## Finding a suitable minimum direct gap among crystals of three elements

We have 9 crystals of three elements and want one whose minimum direct gap is 1.13 eV, give or take 0.09 eV. The minimum direct gap is calculated with VASP 6.6.1 at the r2SCAN level, one crystal at a time. Note for beginners: the structures were not relaxed with the same method. That step was done beforehand with PBEsol.

Before we start, here is the mean atomic mass of each candidate, which is known in advance.

```
candidate  structure  mean atomic mass (u)
HfSn3O8         Pmmm                 55.22
BaZnF4        Cmc2_1                 46.45
In5AgTe8          C2                121.63
Ga2HgTe4         I-4                121.49
Rb3Sb2Cl9       P321                 58.50
Na3SbO3        I-43m                 34.10
RbYS2           R-3m                 59.62
Ge3SnO8         C2/m                 38.72
MgMnO3           R-3                 25.45
```

For crystals of three elements, earlier results suggest that the minimum direct gap is mostly smaller where the mean atomic mass is higher. This is our guide in choosing the next candidate.

The search starts with Na3SbO3, for which we obtain 3.43 eV. The result is above the target, so the next candidate should have a higher mean atomic mass. We choose RbYS2, with 59.62 u, and get 3.35 eV. That is too high, so we pick a crystal with a higher mean atomic mass: Ga2HgTe4, whose mean atomic mass is 121.49 u. It gives 1.16 eV. The result is near enough to 1.13 eV, and this crystal is the one we wanted.